Determination of the pressure at which Al5CuAg4 (P-6m2) attains a given lattice parameter c

The lattice parameter c of Al5CuAg4 (P-6m2) is to be brought to 21.515 Å, with a tolerance of 0.010 Å, by varying the pressure. All values are obtained from PBEsol calculations in GPAW. Calculations can be carried out at the following settings only: 0, 1.5, 3 and 4.5 GPa.

A first run is made at 3 GPa, and a value of 21.371 Å is obtained. It is known that pressure usually shortens the lattice parameters. With the current value too low, the setting is therefore moved to 0 GPa, and 21.522 Å is obtained. The result agrees with the target within the tolerance, so the search is stopped after two runs.